Our task is to find the biaxial strain in the (001) plane for which the mean nearest-neighbour distance of Co2Ni2Si3Ge (Pm) comes to 2.2973 Å, allowing a deviation of 0.0010 Å. The calculations are done with PET-OMat-S in UPET 0.3.1. Runs were not possible at arbitrary settings. We could use 0, +0.8, +1.6 and +2.4 % and no others.

A first run at +1.6 % returns 2.3058 Å. The result so far is too high. Since stretching a crystal usually moves its atoms apart, the next setting should lie on the side that corrects this, so we ran +0.8 %, which gave 2.3000 Å. The last step went the right way, but not far enough, so we go further, to 0 %. This gives 2.2940 Å. The search ends without a setting that meets the target. The target of 2.2973 Å lies between the results for 0 % and +0.8 %, which are neighbouring settings, but neither result is within the tolerance. The closer of the two is +0.8 %, with 2.3000 Å. A straight line between the two results reaches the target at about +0.44 %.

To see the runs side by side, the table below gives each of them in the order it was carried out.

```
strain (%),mean nearest-neighbour distance (Å)
1.6,2.3058
0.8,2.3000
0,2.2940
```